# Finding a crystal with a given minimum direct gap among crystals of three elements

In this example we search among 12 crystals of three elements. The goal is a minimum direct gap of 3.313 eV, within 0.100 eV. We run G0W0@PBEsol calculations in VASP 6.6.1, one candidate after another. Keep in mind how the structures were prepared. They were relaxed earlier with r2SCAN+D3(BJ).

The table below lists the mean atomic mass of every candidate. These values are already known.

| candidate | structure | mean atomic mass (u) |
|---|---|---|
| HfSnS4 | P-3m1 | 71 |
| BiSBr | Pnma | 107 |
| H2SeO3 | P1 | 21 |
| Ga2SeS | P-6m2 | 63 |
| H3C4O | P2_1/c | 8 |
| TiPtS4 | P2/m | 62 |
| H3SeC4 | P2_1/c | 16 |
| Ga2TeSe | P6_3mc | 87 |
| Ga2SeS | R3m | 63 |
| ZrHf4S10 | C2/m | 75 |
| GaSeBr7 | Pc | 79 |
| Al4Se3S | P3m1 | 47 |

We can use earlier results for crystals of three elements. In these, a higher mean atomic mass usually comes with a smaller minimum direct gap. So the mean atomic mass helps us choose.

1. We start with Ga2TeSe. The calculation gives 1.053 eV.
2. The target is higher than this. We move to a crystal with a lower mean atomic mass. That is TiPtS4, at 62 u. The result is 1.349 eV.
3. This falls short of the target. Next we look for a lower mean atomic mass. We take H2SeO3, whose mean atomic mass is 21 u. It yields 7.024 eV.
4. A linear estimate from the last two results places the target near a mean atomic mass of 48 u. The closest remaining candidate is Al4Se3S, at 47 u, giving 3.285 eV.

This crystal fits. The search is over.